**Crystals that contain gallium: selection by longitudinal speed of sound**

Question: which of 10 crystals that contain gallium has a longitudinal speed of sound of 5.0 km/s, within 0.2 km/s? The longitudinal speed of sound is calculated with SevenNet-0 in SevenNet, one candidate at a time. The following table gives the mean atomic mass, known beforehand, for every candidate.

| candidate | structure | mean atomic mass (u) |
|---|---|---|
| YGaN2 | R-3m | 46.7 |
| Li2Ga2S3O | Pc | 33.2 |
| Ga4Ge2SeS | I-4 | 66.9 |
| YAl4Ga2InO12 | R3 | 32.2 |
| AlGa3In2P6 | P3m1 | 54.3 |
| CsGaCl3 | cubic perovskite | 61.8 |
| GaIn2P3 | Cc | 65.4 |
| Sc3GaN4 | R-3m | 32.6 |
| Ga5AsP4 | I-4m2 | 54.7 |
| MgGa2Se4 | I-4 | 68.5 |

In earlier results for crystals that contain gallium, mean atomic mass and longitudinal speed of sound mostly move in opposite directions, with a higher mean atomic mass corresponding to a lower longitudinal speed of sound. Candidates are chosen accordingly. Run 1: MgGa2Se4, longitudinal speed of sound 3.6 km/s. The result is too low. AlGa3In2P6, with a lower mean atomic mass of 54.3 u, follows and gives 5.2 km/s. This crystal satisfies the tolerance for the target value 5.0 km/s, which ends the search after two runs.